**On the share of Hg replaced by Zn required for a given lattice parameter b of Hg3SeS2 (Cm)**

The aim is to find the share of Hg replaced by Zn at which the lattice parameter b of Hg3SeS2 (Cm) equals 12.269 Å, within a tolerance of 0.040 Å. The calculations use Stillinger-Weber in LAMMPS. The set of settings at which calculations were possible is limited to 0, 33.3, 50, 83.3 and 100 %.

The search begins at 0 %, where the value obtained is 12.579 Å.

A value that is too high at an extreme setting leaves only one direction open. Accordingly, 33.3 % was examined next, and it gave 12.291 Å.

The result is therefore within the tolerance, and the search concludes.